We look for the strain along [100] under uniaxial stress that brings the uniaxial stress of ZrTiSiGe (Pmm2) to −2.35 GPa, within 0.40 GPa, using PBEsol calculations in Quantum ESPRESSO 7.5. Each candidate setting must come from this list: -3, -1.5, +1.5 and +3 %.

The search opens at +3 % with a result of 4.05 GPa.

The value so far is too high. Since more stretching needs more tensile stress, the next run moves to +1.5 %, which gives 2.22 GPa.

That step helped but fell short, and the next run goes further, to −3 %, yielding −3.98 GPa.

Fitting a straight line to the last two runs, we expect the target at about −1.8 %. The run at −1.5 %, the nearest setting, returns −2.36 GPa.

This one is within the tolerance, and the search finishes.